We seek, among 9 crystals of space group Pmm2, one with a Debye temperature of 362.1 K (tolerance 8.0 K). Candidates are calculated one by one with PET-OMat-S in UPET.

For reference, earlier calculations provide the volume per atom of every candidate:

\begin{tabular}{lr}
\hline
candidate & volume per atom (Å³) \\
\hline
ZrWMo2Si4 & 15.9 \\
CoPtSiGe & 13.9 \\
NiCuAuSn & 15.7 \\
Fe2NiPd & 12.6 \\
Zn2Cd2Te3Se & 31.2 \\
CoCu4Ag3 & 14.0 \\
GaAuAsP & 22.6 \\
TaNbCN & 11.3 \\
Al6Sb3As2P & 26.2 \\
\hline
\end{tabular}

Earlier results for crystals of space group Pmm2 show that those with a larger volume per atom mostly have a lower Debye temperature. This guides the choice. Starting with CoPtSiGe, the calculated Debye temperature is 318.4 K. The value is too low. Moving to a smaller volume per atom, TaNbCN (11.3 Å³) gives 607.5 K. The value is too high. Moving to a larger volume per atom, Fe2NiPd (12.6 Å³) gives 364.1 K. That is close enough to the target, so this crystal is the answer.